## Search over biaxial strain in the (001) plane for a target volume per atom of Ba2Ca2Cu3HgO8 (P4/mmm)

Task: find the biaxial strain in the (001) plane at which Ba2Ca2Cu3HgO8 (P4/mmm) has a volume per atom of 15.73 Å³ ± 0.02 Å³, using PBE in VASP 6.6.1. The available settings are -0.5, 0, +0.5 and +1 %, and no others.

The first run, at 0 %, gives 15.49 Å³.

The value so far is too low. Since stretching a crystal usually gives it more volume, the next setting is +1 %, which gives 15.73 Å³. That meets the target 15.73 Å³ within the tolerance. Search complete after two runs.